Calculations with PBEsol in VASP determine at which strain along [001] under uniaxial stress the volume per atom of GeSn2N4 (P2_1/m) reaches 15.22 Å³ within 0.01 Å³. Calculations are available only at -1.5, 0, +1.5 and +3 %.

Starting at 0 %, the result is 15.15 Å³. As stretching a crystal usually gives it more volume and the result so far is too low, the search moves to +1.5 %, giving 15.22 Å³. The target of 15.22 Å³ is thus met within tolerance, after two runs.